At which strain along [0001] under uniaxial stress does Mo2Te3Se (P3m1) have a band gap of 0.836 eV, within 0.009 eV? We answer this question with G0W0@PBEsol calculations in VASP 6.6.1. The crystal structures come from an earlier relaxation with rev-vdW-DF2. We can only run the calculations at -1.6, -0.8, 0 and +1.6 %.

The first run, at 0 %, gives 0.930 eV.
The value lies above the target. Since a single run does not tell us the direction, we try −1.6 % next and obtain 0.835 eV.
The result falls within the tolerance, so no further run is needed.
Interpolation between the runs places the exact value of 0.836 eV at about −1.583 %.